The question was which biaxial strain in the (0001) plane brings the mean nearest-neighbour distance of GeSn2Se3 (P-3m1) to 2.935 Å, give or take 0.001 Å. I answered it with PBE runs in VASP. Keep in mind that the settings are limited to -2.25, -1.5, -0.75 and 0 %.

I started at 0 %. That gave 2.944 Å. The value so far is too high. We know that stretching a crystal usually moves its atoms apart. So I tried -1.5 % next. It gives 2.928 Å.

From the last two runs, a linear estimate gives roughly -0.84 %. So I ran -0.75 %, the nearest setting. That gave 2.936 Å. This lies within the tolerance of the target. The search took three runs.